This entry seeks, among 9 films that contain phosphorus, one with an ionisation energy of 4.73 eV, within 0.03 eV. The ionisation energy is calculated for one candidate at a time with PBEsol in VASP 6.6.1. Earlier calculations give the mean nearest-neighbour distance of each candidate, as listed below.

| candidate | crystal structure | film | mean nearest-neighbour distance (Å) |
|---|---|---|---|
| Ga3As2P(10-10) | P6_3mc | 3.4 Å | 2.35 |
| GaIn3P4(010) | Cm | 4.1 Å | 2.39 |
| ZnSiP2(110) | I-42d | 9.5 Å | 2.25 |
| Al2Ga2InP5(100) | I-4m2 | 3.9 Å | 2.31 |
| Ba2PCl(11-20) | R-3m | 4.6 Å | 2.95 |
| In5SbAs2P2(100) | I-4m2 | 6.5 Å | 2.60 |
| GaP(110) | zinc blende | 3.8 Å | 2.28 |
| AlIn2AsP2(010) | Cm | 8.2 Å | 2.43 |
| Al2Ga3P5(11-20) | R3m | 5.8 Å | 2.34 |

For films that contain phosphorus, earlier results show that the ionisation energy is mostly lower where the mean nearest-neighbour distance is larger. This rule guides which candidate comes next.

Al2Ga3P5(11-20) comes first. Its ionisation energy is 5.52 eV.

Too high a value calls for a larger mean nearest-neighbour distance. The candidate In5SbAs2P2(100), with 2.60 Å, is calculated next and gives 4.72 eV.

This crystal matches the target of 4.73 eV and is the one that was looked for. The search ends after two runs.